The task is to identify, from 9 crystals of space group I-4m2 that contain phosphorus, a crystal whose longitudinal speed of sound equals 6.778 km/s within 0.070 km/s. I proceed candidate by candidate, calculating the longitudinal speed of sound with LDA in GPAW 26.7.0.

I begin with the mean nearest-neighbour distance of the candidates, known from earlier calculations and given in the table below.

\begin{tabular}{lr}
\hline
candidate & mean nearest-neighbour distance (Å) \\
\hline
Al2GaAs2P & 2.4017 \\
AlGa2SbP2 & 2.4130 \\
Lu2VPO8 & 1.7160 \\
AlIn2AsP2 & 2.4618 \\
AlGa2AsP2 & 2.3722 \\
AlGa2P2N & 2.1831 \\
Al2InAs2P & 2.4368 \\
Al2BAs2P & 2.2409 \\
In2BAsP2 & 2.3105 \\
\hline
\end{tabular}

Among crystals of space group I-4m2 that contain phosphorus, a larger mean nearest-neighbour distance has mostly gone together with a lower longitudinal speed of sound in earlier results, and I let this guide my choice.

The search starts with AlGa2AsP2. Its longitudinal speed of sound is 6.104 km/s.

Since the value falls short of the target, the next candidate should have a smaller mean nearest-neighbour distance. I chose AlGa2P2N (2.1831 Å) and obtained 6.938 km/s.

On a linear estimate, the target corresponds to a mean nearest-neighbour distance of about 2.2194 Å. Among the candidates not yet tried, Al2BAs2P is closest with 2.2409 Å. Its result is 6.814 km/s.

I stop here, since this crystal meets the target of 6.778 km/s.